Locating the biaxial strain in the (010) plane at which VInO3 (Pnma) attains a prescribed volume per atom

We ask what biaxial strain in the (010) plane brings the volume per atom of VInO3 (Pnma) to 10.811 Å³, allowing a deviation of 0.010 Å³. The answer is sought through calculations with PBEsol in the unnamed code. The search is confined to the settings -0.75, 0, +0.75 and +1.5 %, since these are the only ones at which a run can be made.

Starting at −0.75 %, one obtains 10.574 Å³.

It is known that stretching a crystal usually gives it more volume. With the current value too low, this fixes the side on which the search must continue, and the run with 0 % returned 10.651 Å³.

On a linear estimate based on the last two runs the target lies at roughly +1.56 %. Of the settings available, +1.5 % comes closest, and there the result is 10.814 Å³.

The value is within the tolerance, so the search stops at this point.

Taken together, the runs form the sequence set out in the following table.

| strain (%) | volume per atom (Å³) |
|---|---|
| −0.75 | 10.574 |
| 0 | 10.651 |
| 1.5 | 10.814 |